## Search over share of Ta replaced by Nb for a target volume per atom in Li2TaO2 (P-3m1)

The target is a volume per atom of 8.92 Å³ for Li2TaO2 (P-3m1), with a tolerance of 0.01 Å³. We vary the share of Ta replaced by Nb and compute each setting with PBEsol in VASP. We restrict the calculations to the settings 0, 33.3, 66.7 and 100 %, since the setup admits no others.

We begin with a run at 0 %. It gives 8.96 Å³. An extreme setting opens the search, and its result exceeds the target. The remaining candidates therefore all lie on one side. The protocol now runs 33.3 % and records 8.92 Å³. The value falls within the tolerance. We stop the search.